Here we search for the pressure that brings the volume per atom of SrSnPb2 (P4/mmm) to 30.1 Å³, to within 0.1 Å³. Each trial is a calculation with PBE in Quantum ESPRESSO. Only 0, 0.5, 1 and 1.5 GPa are available as settings for the runs, and any answer must be chosen from among them.

To get started, we calculate at 0 GPa and obtain 31.2 Å³.

Because the current value is too high, we need to push it the other way. Here a basic physical fact helps: pressure lowers the volume per atom. Following it, we choose 1 GPa and obtain 30.4 Å³.

A linear estimate from the last two runs points to roughly 1.37 GPa. The nearest setting we can use is 1.5 GPa, which gives 30.0 Å³.

This is close enough to 30.1 Å³ to count as a match, so no further runs are needed. In total we made three runs.